For SbAsTe2Se (single layer), I'm looking for the biaxial strain in its plane that gives an electron affinity of 4.5 eV ± 0.1 eV, using PBE in VASP 6.6.1. For this check, the available settings are 0, +1.5, +3 and +6 %, so the answer has to come from one of those.

Starting point +3 %, result 4.8 eV. Above target. To see which way to go, the next run is at 0 %, with 4.3 eV. The last two runs, joined by a straight line, hit the target at roughly +1.2 %. +1.5 % is the nearest setting I can use, and it gives 4.5 eV. Close enough to the target of 4.5 eV. Done after three runs.